# Pressure as a control on the lattice parameter a of SrHfO3 (cubic perovskite)

Calculations with SevenNet-0+D3(BJ) in SevenNet serve to locate the pressure at which SrHfO3 (cubic perovskite) reaches a lattice parameter a of 4.0761 Å, within 0.0030 Å. Only the settings 0, 3, 6 and 9 GPa were available for the runs.

The first run, at 0 GPa, gives 4.1200 Å. The value so far is too high. Since pressure usually shortens the lattice parameters, the next setting is 3 GPa, which gives 4.0968 Å.

According to a straight line through the two latest runs, the target should be met near 5.7 GPa. The nearest setting, 6 GPa, gives 4.0751 Å. That result lies close enough to 4.0761 Å, so no further run is needed.